## Identifying a crystal with a given formation energy among crystals of space group I-4m2

Which of 9 crystals of space group I-4m2 has a formation energy of −0.45 eV/atom, within 0.04 eV/atom? The formation energy is calculated for one candidate at a time with PBE in VASP.

The mean nearest-neighbour distance of each candidate is known from earlier calculations and is listed in the following table.

| candidate | mean nearest-neighbour distance (Å) |
|---|---|
| Cd5Se3S2 | 2.622 |
| TaAlAgRu | 2.714 |
| Mg2Zn3O5 | 1.994 |
| Mg4CdSe5 | 2.604 |
| SrZnPdSi2 | 2.636 |
| MgNiPCl | 2.427 |
| Zn4CdS5 | 2.383 |
| K5SrCaP3 | 3.278 |
| Hg5Te2S3 | 2.694 |

Among crystals of space group I-4m2, a larger mean nearest-neighbour distance has mostly gone together with a higher formation energy in earlier results, and the choice of candidates is guided by this.

1. We start with TaAlAgRu, which gives 0.02 eV/atom.
2. The result lies above the target. Moving to a smaller mean nearest-neighbour distance, we calculate MgNiPCl (mean nearest-neighbour distance 2.427 Å) and find −0.46 eV/atom.

This value agrees with the target of −0.45 eV/atom within the tolerance, so this crystal is the one looked for.